Which pressure gives Ti3GeC2 (P6_3/mmc) a lattice parameter a of 3.0581 Å, within 0.0010 Å? We address this with r2SCAN+D3(BJ) calculations in the unnamed plane-wave code. Calculations are available only at 0, 1.5, 3 and 4.5 GPa.

The first run, at 0 GPa, gives 3.0736 Å. The result to date is too high. The next step follows from the fact that pressure usually shortens the lattice parameters. Setting 3 GPa gives 3.0586 Å. With this result inside the tolerance, the search stops.